Target: a band gap of 3.003 eV, within 0.200 eV. Candidates: 8 crystals of two elements. Method: HSE06 in VASP 6.6.1, one calculation at a time. Before these calculations, the structures were relaxed with PBE.

The mean atomic mass of each candidate is already known:

\begin{tabular}{lr}
\hline
candidate & mean atomic mass (u) \\
\hline
Sc2O3 (R-3c) & 27.58 \\
Ag2O (Pn-3m) & 77.25 \\
SnO2 (I4\_1/amd) & 50.24 \\
CO2 (R32) & 14.67 \\
CuBr (zinc blende) & 71.72 \\
GeF2 (Pnma) & 36.88 \\
V2Te3 (R-3) & 96.94 \\
AlP (WC type) & 28.98 \\
\hline
\end{tabular}

Among crystals of two elements, earlier results link the two properties. When the mean atomic mass is higher, the band gap is mostly smaller. The choice follows this.

1. First candidate: CO2, giving 8.036 eV.
2. The last result is too high. So a crystal with a higher mean atomic mass is next: CuBr, with 71.72 u. It gives 2.135 eV.
3. Too low. Next comes a crystal with a lower mean atomic mass, SnO2 (50.24 u). Result: 2.867 eV.

This is the crystal that was sought.